# Determination of the strain along [100] under uniaxial stress that yields a target mean nearest-neighbour distance in TiNb3Ru4 (Cmmm)

The aim is to identify the strain along [100] under uniaxial stress for which TiNb3Ru4 (Cmmm) exhibits a mean nearest-neighbour distance of 2.6795 Å within 0.0004 Å. The calculations employ PBE as implemented in VASP 6.6.1. The set of settings at which runs were possible comprises -2, -1, 0, +1 and +2 % and no others.

The first run, at 0 %, gives 2.6819 Å.

The current value is too high. As stretching a crystal usually moves its atoms apart, the appropriate next setting is −2 %, for which the calculation returned 2.6783 Å.

A straight line through the last two runs reaches the target at approximately −1.3 %. The nearest available setting, −1 %, gives 2.6794 Å.

This value lies within the tolerance, and the search therefore ends after three runs.

A summary of all runs, arranged in the order in which they were made, is provided below.

```
strain (%)  mean nearest-neighbour distance (Å)
0                                        2.6819
−2                                       2.6783
−1                                       2.6794
```